### Matching a required minimum direct gap within crystals of space group P6_3/mmc

Which of 10 crystals of space group P6_3/mmc has a minimum direct gap of 2.5 eV, within 0.1 eV? The minimum direct gap is calculated with LDA in CP2K, one candidate at a time.

For each candidate, the mean atomic mass is available in advance, as shown below.

\begin{tabular}{lr}
\hline
candidate & mean atomic mass (u) \\
\hline
AlCuO2 & 30.6 \\
K2Te & 68.6 \\
InSe & 96.9 \\
ScTlS2 & 78.4 \\
YAgO2 & 57.2 \\
Zr2SN2 & 48.5 \\
GaAgO2 & 52.4 \\
Na2Te & 57.9 \\
HBr & 40.5 \\
GaInO3 & 46.5 \\
\hline
\end{tabular}

The choice is guided by earlier results for crystals of space group P6_3/mmc, in which the minimum direct gap is mostly smaller where the mean atomic mass is higher.

A first calculation is made for HBr, giving 1.6 eV. The value falls short of the target. Next, AlCuO2 is chosen for its lower mean atomic mass (30.6 u), and 2.5 eV is obtained. The search is ended here, since this crystal is the one sought. It was found after two runs.